### Finding the pressure that gives Cd (hcp) a target lattice parameter c

We want to find the pressure at which Cd (hcp) has a lattice parameter c of 5.253 Å, give or take 0.006 Å. The runs use PBE+D4 in the unnamed plane-wave code. Only the following settings are available for runs: 0, 1, 2, 3 and 4 GPa.

At 0 GPa, the first calculation comes out at 5.323 Å.

Running 2 GPa next gives 5.255 Å. This setting was chosen because the value was too high and pressure usually shortens the lattice parameters.

This is within the tolerance of the target, so the search stops here.